### Adjustment of biaxial strain in the (001) plane to reach the required maximum atomic spin moment of Li7Mn4CoO12 (C2)

Calculations with PBEsol in VASP 6.6.1 were run to find the biaxial strain in the (001) plane that brought the maximum atomic spin moment of Li7Mn4CoO12 (C2) to 3.395 μB within 0.006 μB. Runs were possible only at -1, 0, +1 and +2 %.

A first calculation at 0 % returned 3.452 μB. This was too high. With only one run, the direction was not yet known, so a second run was made at +1 %. It gave 3.485 μB. By linear estimate from the two latest runs, the target lay near -1.7 %. The next run used -1 % and gave 3.393 μB. This was within the tolerance, and the search ended after three runs.